We determine the biaxial strain in the (0001) plane at which the in-plane stress of LiNbO2 (P6_3/mmc) reaches 3.480 GPa, within 0.400 GPa, using MACE-MPA-0 calculations in MACE. Calculations are available only at -1, -0.5, +0.5 and +1 %.

The first run, at -1 %, gives -4.969 GPa. It is known that more stretching needs more tensile stress. As the result was too low, the search moved to -0.5 % and obtained -2.458 GPa. From the last two runs, a linear estimate puts the target at about +0.68 %. The closest available setting is +0.5 %, which gives 2.268 GPa. The last step moved in the right direction but not far enough, so the next run is at +1 %, further on. It gives 4.490 GPa. The target of 3.480 GPa lies between the results for +0.5 % and +1 %, which are neighbouring settings, but neither is within the tolerance. The closer one is +1 %, with 4.490 GPa. Linear interpolation between the two reaches the target at about +0.77 %.